## Finding the pressure that gives KLaHf2O6 (P4/mmm) a chosen volume per atom

This section looks for the pressure that gives KLaHf2O6 (P4/mmm) a volume per atom of 13.453 Å³, allowing a tolerance of 0.020 Å³. The calculations were carried out with PBEsol in VASP. The calculations were limited to the settings 0, 1.5, 3 and 6 GPa. Any answer therefore refers to one of these values rather than to a point in between.

A first run was made at 0 GPa, and the result is 13.577 Å³.

It is known that pressure lowers the volume per atom. As the result up to this point was too high, this pointed towards 1.5 GPa, which gave 13.466 Å³. The result is within the tolerance of the target, so the search finished after two runs.